# Finding the volume per atom at which W (diamond) reaches the wanted pressure

We look for the volume per atom at which W (diamond) has a pressure of -10 GPa, within 1 GPa. All runs use RPBE in VASP. The available settings are limited to 22.222, 25.252, 27.272 and 28.282 Å³.

Starting at 27.272 Å³ gives -7 GPa. The value so far is too high. Since a smaller volume means a higher pressure, the next run used 28.282 Å³, which gave -10 GPa. That lies within tolerance of the target of -10 GPa. The search ends after two runs.